Among 12 films that contain aluminium, one with a band gap of 2.66 eV (tolerance 0.10 eV) is wanted. Candidates are calculated singly with PBE in GPAW.

For each candidate, the mean nearest-neighbour distance is already known from previous calculations:

```
candidate	crystal structure	film	mean nearest-neighbour distance (Å)
AlAgO2(11-20)	R-3m	8.7 Å	1.92
AlN(10-10)	wurtzite	13.5 Å	1.86
Al2SbAs(11-20)	R3m	12.7 Å	2.53
Ba2AlAs(010)	–	8 Å, Al at the surface	3.02
Al4CuRu(100)	I422	6.0 Å	2.51
AlCu(111)	–	8 Å, Al at the surface	2.57
AlAgSeS(010)	Cc	4.2 Å	2.35
AlGa4As5(010)	Cm	8.2 Å	2.47
BaAl4(100)	I4/mmm	11.4 Å	2.86
Al4SbAsP2(010)	Cm	4.1 Å	2.37
AlInO3(11-20)	R3c	7.8 Å	1.92
Al4GaAs5(100)	Imm2	4.1 Å	2.42
```

Previous results for films that contain aluminium show mean nearest-neighbour distance and band gap moving in opposite directions in most cases, with a larger mean nearest-neighbour distance usually paired with a smaller band gap. This guides the selection. Starting with AlInO3(11-20), we obtain a band gap of 1.71 eV. Below the target, so the search turns to a smaller mean nearest-neighbour distance. AlN(10-10), at 1.86 Å, yields 2.66 eV. With this result, the sought crystal is found and the search is complete.